For Li2Se (antifluorite), the share of Li replaced by Na is sought at which the lattice parameter a equals 6.8469 Å to within 0.0300 Å. The runs use MACE-MPA-0 in MACE. Calculations can be done at 0, 37.5, 50, 87.5 and 100 % and at no other setting.

Starting at 50 %, the result is 6.5054 Å.

The result falls short of the target, and a single run gives no direction. A second run at 100 % yields 6.8434 Å. The result lies close enough to 6.8469 Å, so the search stops after two runs.